Which of these 10 crystals that contain tantalum has a maximum zone-centre phonon frequency without LO shift of 200 cm⁻¹, within 20 cm⁻¹? To find out, I calculate the maximum zone-centre phonon frequency without LO shift for one candidate at a time with r2SCAN in VASP 6.6.1.

For every candidate the mean atomic mass is already available, as shown in the following table.

| candidate | mean atomic mass (u) |
|---|---|
| TaNbN (P4/nmm) | 95.95 |
| TaV3C4 (Pm-3m) | 47.73 |
| TaW (Cmmm) | 182.39 |
| TaIr3 (Cu3Au type) | 189.40 |
| ScTaPb2O6 (P4/mmm) | 73.63 |
| TaSn2B (P3m1) | 107.29 |
| TaNiSi (half-Heusler) | 89.24 |
| HfTaC (P3m1) | 123.82 |
| TaPt (Pmma) | 188.01 |
| TaCd2SbAs4 (Pmm2) | 103.40 |

What helps here is that, for crystals that contain tantalum, earlier results show a higher mean atomic mass mostly going with a lower maximum zone-centre phonon frequency without LO shift. I picked candidates on that basis.

I started with TaIr3, which gave 179 cm⁻¹. The value is too low, so the next choice was TaW, whose mean atomic mass is lower at 182.39 u. It came out at 194 cm⁻¹. Since that is close enough to 200 cm⁻¹, this crystal is the one the search was meant to find, and the search ends after two runs.